Which of the films with (11-20) faces that contain silver has the wanted work function

Among 16 films with (11-20) faces that contain silver, which one has a work function of 4.02 eV, within 0.05 eV? To answer this, we calculate the work function with PBEsol in the unnamed code, one candidate after another.

Earlier calculations give the mean nearest-neighbour distance for every candidate. The following table lists them.

| candidate | crystal structure | film | mean nearest-neighbour distance (Å) |
|---|---|---|---|
| AgSnBi(11-20) | R-3m | 6.7 Å | 2.794 |
| In2AgAuO4(11-20) | P-6m2 | 6.6 Å | 2.050 |
| Ag2Pd7(11-20) | P-31m | 9.6 Å | 2.692 |
| CoCuAg(11-20) | P3m1 | 5.3 Å | 2.410 |
| Al2CuAg(11-20) | P-6m2 | 7.1 Å | 2.516 |
| AgPtBi2(11-20) | P-3m1 | 8.9 Å | 2.760 |
| Ag6TeO6(11-20) | R-3 | 5.1 Å | 2.044 |
| Ag(11-20) | P6_3/mmc | 8.6 Å | 2.797 |
| Cu4Ag3Pt(11-20) | R3m | 4.1 Å | 2.536 |
| Li4Ag2PbBi(11-20) | R3m | 11.8 Å | 2.757 |
| BaAgBi(11-20) | P6_3/mmc | 7.4 Å | 3.004 |
| ThAg2(11-20) | P6/mmm | 4.8 Å | 3.046 |
| Ba2Ag2BiP(11-20) | P-6m2 | 7.1 Å | 2.820 |
| Al3Cu3Ag(11-20) | R3m | 6.9 Å | 2.542 |
| CoCu2Ag(11-20) | P-6m2 | 5.2 Å | 2.421 |
| CoAgO2(11-20) | P6_3/mmc | 5.7 Å | 1.891 |

Earlier results suggest a rule that holds for films with (11-20) faces that contain silver. Where the mean nearest-neighbour distance is larger, the work function is mostly smaller. We follow this rule in choosing candidates.

First, In2AgAuO4(11-20) is calculated. Its work function is 4.72 eV. The value is too high. A larger mean nearest-neighbour distance is called for, so Ag2Pd7(11-20) comes next (2.692 Å). The result is 5.00 eV. Against expectation, Ag2Pd7(11-20) moved away from the target. The mean nearest-neighbour distance is a useful guide, but not a complete one. We proceed. A larger mean nearest-neighbour distance should lower the result, so ThAg2(11-20) (3.046 Å) is calculated next, giving 4.03 eV. This is the crystal we were looking for.